**Adjusting biaxial strain in the (001) plane to bring PbBiP12 (P-1) to a target volume per atom**

Question: at which biaxial strain in the (001) plane does the volume per atom of PbBiP12 (P-1) reach 18.44 Å³, within 0.01 Å³? I answer it with PBEsol calculations in GPAW. Runs are possible at -0.75, 0, +0.75 and +1.5 % only, so I have to work with those points.

Run 1, at 0 %, gives 18.33 Å³. The last result is too low, and stretching a crystal usually gives it more volume. I therefore chose +1.5 % as the next setting. Result: 18.47 Å³. The target lies between the results at 0 % and +1.5 %, so I run +0.75 % next, between the two. Result: 18.40 Å³. Neither +0.75 % nor +1.5 % gets within the tolerance of the target, although 18.44 Å³ lies between their results and no setting lies between them. I record +1.5 % as closest, at 18.47 Å³. By linear interpolation, 18.44 Å³ would be reached at about +1.18 %.